## Searching crystals that contain antimony for a given density of states near the Fermi level

The aim is to find, among 13 crystals that contain antimony, a crystal whose density of states near the Fermi level is 0.273 states/eV per atom to within 0.020 states/eV per atom. Candidates were calculated one after another using PBE in SIESTA. The crystal structures used here had previously been relaxed with r2SCAN.

The table below lists the mean atomic mass of each candidate, which is already known.

| candidate | structure | mean atomic mass (u) |
|---|---|---|
| NaAg4Sb2 | R-3m | 100 |
| LaZnSbS | P4/nmm | 90 |
| Cu3Sb2P4 | P-43m | 62 |
| NaCu4Sb2 | R-3m | 74 |
| Mg3Sb2P4 | P-43m | 49 |
| In2SbN | R3m | 91 |
| AuPd2SnSb | P3m1 | 130 |
| AlB3Sb2P2 | Amm2 | 46 |
| MgGe2SnSb4 | Cm | 97 |
| NaAu4Sb2 | R-3m | 151 |
| Ga2SbAs | R3m | 84 |
| NaPt4Sb2 | R-3m | 150 |
| B4SbN3 | Cm | 26 |

Among crystals that contain antimony, a higher mean atomic mass has in earlier results mostly gone together with a higher density of states near the Fermi level, and the search makes use of this.

1. A first calculation on NaCu4Sb2 yields 0.244 states/eV per atom.
2. To raise the result, a candidate with a higher mean atomic mass is needed. Ga2SbAs, at 84 u, gives 0.023 states/eV per atom.
3. With Ga2SbAs, the result departed from the target despite the rule of thumb. Other factors besides the mean atomic mass evidently play a part, and the search goes on. As the result falls short of the target, the search moves to a higher mean atomic mass. The next candidate, NaAu4Sb2 (151 u), yields 0.264 states/eV per atom.

The result falls within the tolerance, so this crystal is the one that was looked for, and the search ends after three runs.